At which pressure does WAsI (P-6m2) have a volume per atom of 20.7 Å³? We accept a deviation of 0.1 Å³. The calculations use PBE+D3(BJ) in VASP. Only the settings 0, 1, 2 and 3 GPa can be used for the runs.

We start at 3 GPa. The result is 20.0 Å³. The current value is too low. Because pressure lowers the volume per atom, the next setting is 1 GPa. This run gives 20.4 Å³. We draw a straight line through the last two results. It meets the target at about -0.5 GPa. We run at 0 GPa, the closest setting we have, and get 20.7 Å³. That meets the target of 20.7 Å³. No more runs are needed.